**Matching the electron affinity to a target across films with (110) faces**

Task: among 10 films with (110) faces, find one with an electron affinity of 1.5 eV ± 0.1 eV. Each candidate is calculated separately with PBEsol in ABINIT 10.8.3. For every candidate, the band gap is already available from previous calculations and is listed below.

| candidate | crystal structure | film | band gap (eV) |
|---|---|---|---|
| RbH(110) | rock salt | 12.6 Å | 2.3 |
| BaTiS4(110) | C2/c | 12.7 Å | 1.3 |
| NaBr(110) | rock salt | 6.3 Å | 3.5 |
| LuVO4(110) | I4_1/amd | 4.9 Å | 3.0 |
| Zn5Se3S2(110) | – | 10 Å, S at the surface | 1.8 |
| Mg3Te2S(110) | – | 12 Å, S at the surface | 0.6 |
| CsI(110) | rock salt | 13.5 Å | 3.5 |
| RbBr(110) | CsCl type | 11.5 Å | 3.6 |
| Ti3Sn3Se2S10(110) | – | 8 Å, Se at the surface | 0.5 |
| LiVF4(110) | I4_1/a | 6.9 Å | 0.7 |

The band gap serves as a guide here, since earlier results for films with (110) faces show that a larger band gap mostly comes with a smaller electron affinity.

The calculation for NaBr(110), the first candidate, yields 2.3 eV. Too high, so next comes a crystal with a larger band gap: RbBr(110), at 3.6 eV. It gives 1.6 eV. The crystal fits the target 1.5 eV. The search is finished.